**The biaxial strain in the (0001) plane needed for a chosen band gap in CaMg2Sb2 (P-3m1)**

The question is at which biaxial strain in the (0001) plane the band gap of CaMg2Sb2 (P-3m1) reaches 1.34 eV, within 0.02 eV. We answer it with HSE06@PBE calculations in GPAW 26.7.0. Structure relaxation was done first, with PBEsol, and the values here build on those structures. Any run has to use one of -1.5, -0.75, 0, +0.75 and +1.5 %. Settings in between are not available.

The first calculation is at +0.75 %, and it gives 1.24 eV. That is too low. One run does not tell us which way to go, so we try -0.75 % next and get 1.42 eV.

Fit a straight line to the last two results and the target lands at roughly -0.08 %. At 0 %, the nearest setting, we get 1.33 eV. That meets the target: 0 %, with 1.33 eV, after three runs.